We search 14 crystals of space group R-3m for one with a mean nearest-neighbour distance of 1.712 Å. A deviation of up to 0.030 Å is accepted. Each candidate is calculated in turn with PBE in VASP 6.6.1. Before the search, the mean atomic mass is known for all candidates. Here are the values.

\begin{tabular}{lr}
\hline
candidate & mean atomic mass (u) \\
\hline
Zr3N2 & 60.3 \\
Sn8Sb4Br3Cl & 107.0 \\
LuTaS2 & 105.0 \\
Mn3Ni3Ge2 & 60.8 \\
ZrTa3C4 & 85.3 \\
AlMo & 61.5 \\
Ca8ZnCdO10 & 32.9 \\
Ni4CuPdSn2 & 80.3 \\
Cu3Ir & 95.7 \\
KNaCl2 & 33.2 \\
Al3GaH12 & 10.2 \\
WSn3S8 & 66.4 \\
CaZnTe2 & 90.2 \\
ZnSnN2 & 53.0 \\
\hline
\end{tabular}

We use a rule from earlier results for crystals of space group R-3m. In these crystals, the mean nearest-neighbour distance mostly rises with the mean atomic mass. So a higher mean atomic mass points to a larger mean nearest-neighbour distance.

1. First, Mn3Ni3Ge2 is calculated. Its mean nearest-neighbour distance is 2.461 Å.
2. The value lies above the target. So the next candidate should have a lower mean atomic mass. We take Al3GaH12, whose mean atomic mass is 10.2 u. The result is 1.731 Å.

This value is close enough to 1.712 Å. The search is complete after two runs.